Among 8 crystals that contain iodine, we search for one with a band gap of 1.80 eV, within 0.10 eV, calculating each candidate in turn with r2SCAN in the unnamed code.

Each candidate's shortest interatomic distance comes from earlier calculations and appears in the table below.

```
candidate,structure,shortest distance (Å)
CuI,zinc blende,2.608
KI,CsCl type,3.717
CsGeI3,R3m,2.750
NaI,zinc blende,3.069
AgI,wurtzite,2.848
NaI,CsCl type,3.499
KI,rock salt,3.546
NaI,rock salt,3.230
```

Earlier results for crystals that contain iodine show that those with a larger shortest interatomic distance mostly have a larger band gap as well. This trend guides the choice of candidates.

1. The first candidate is CuI, and its band gap comes out at 1.67 eV.
2. The result falls short. The next candidate, CsGeI3, has a larger shortest interatomic distance of 2.750 Å and yields 1.16 eV.
3. The result for CsGeI3 moves away from the target, against the rule of thumb, so the shortest interatomic distance is not all that counts. The search continues. Since the value lies below the target, we choose AgI for its larger shortest interatomic distance, 2.848 Å. Its result is 1.86 eV.

That matches the target of 1.80 eV, and the search ends after three runs.